Here the question is which of 16 films with (010) faces reaches an electron affinity of 3.874 eV, give or take 0.100 eV. The electron affinity is computed for one candidate at a time, with HSE06@PBE in GPAW. The structures were not relaxed with the method used for these calculations. They come from an earlier relaxation with PBEsol. The band gap of each candidate is known from earlier calculations and is listed in the table below.

```
candidate           crystal structure                    film  band gap (eV)
Li2HfO3(010)                     C2/c                  13.4 Å          4.788
AlInP2(010)                        Cm                   8.0 Å          2.527
AlGa2In3As3P3(010)                 Cm                  12.2 Å          1.616
CaC2(010)                        C2/c                   8.2 Å          3.397
Na2Zn2S3(010)                  P2_1/c                   7.1 Å          3.494
TeO2(010)                  P2_12_12_1                   4.9 Å          4.503
ZnSiN2(010)                    Pna2_1                   9.4 Å          3.965
CdPbO2(010)                    P2_1/m                   6.0 Å          3.064
SnS(010)                         Pnma                   6.0 Å          1.132
Al2GaIn2P5(010)                    Cm                   7.9 Å          2.111
HfO2(010)                      P2_1/c                  10.4 Å          3.291
PdPtSe4(010)                   P2_1/c                  11.8 Å          0.747
Ga2AsP(010)                        Cm                   5.9 Å          1.571
Ge2BiSbTe5(010)                    Cm                  12.1 Å          1.018
Mg3ZnO4(010)                     C2/m                   4.5 Å          2.325
LaLuY2O6(010)                       –  8 Å, Lu at the surface          4.087
```

For films with (010) faces, earlier results suggest that the electron affinity is mostly smaller where the band gap is larger. We use this as a guide.

We start with TeO2(010), which gives 2.216 eV. The result is too low. Going to a smaller band gap leads us to Mg3ZnO4(010) (band gap 2.325 eV), with a result of 3.301 eV. From a straight line through the two most recent results, the target corresponds to a band gap of about 1.175 eV. The closest remaining crystal is SnS(010) (1.132 eV), with a result of 4.079 eV. A linear estimate from the last two results places the target near a band gap of 1.446 eV. The nearest remaining candidate is Ga2AsP(010) (1.571 eV), which yields 4.296 eV. The result for Ga2AsP(010) moved away from the target, against the rule of thumb, so the band gap is not the only factor. We continue the search. Since the result is above the target, the next candidate should have a larger band gap. We choose Al2GaIn2P5(010) (2.111 eV), which gives 3.838 eV. That is within the tolerance, so the search ends with this crystal.